Search for a target net spin moment per atom among crystals of space group Cmmm

Aim: find which of 10 crystals of space group Cmmm reaches a net spin moment per atom of 0.5 μB, give or take 0.1 μB. Method PBE, program VASP, one crystal at a time. The mean nearest-neighbour distance of every candidate is known from earlier calculations. I list them here.

| candidate | mean nearest-neighbour distance (Å) |
|---|---|
| NiRu | 2.5571 |
| Mn2AlP2 | 2.4144 |
| MnFe7 | 2.4416 |
| TaMoO4 | 2.0287 |
| Fe5Pt2Ru | 2.6252 |
| Nb3VO8 | 2.0143 |
| VIr3O8 | 1.9542 |
| MnSnO4 | 1.9439 |
| Fe4Co3Pd | 2.4743 |
| Fe5Pt3 | 2.6407 |

In earlier results for crystals of space group Cmmm, mean nearest-neighbour distances and net spin moments per atom mostly rise together, a larger mean nearest-neighbour distance with a larger net spin moment per atom. That guides which candidate I try.

I start with Fe5Pt2Ru: 1.7 μB.

Since the value is too high, I pick TaMoO4, whose mean nearest-neighbour distance is smaller at 2.0287 Å. Result: 0.5 μB.

This is the crystal sought. Search finished after two runs.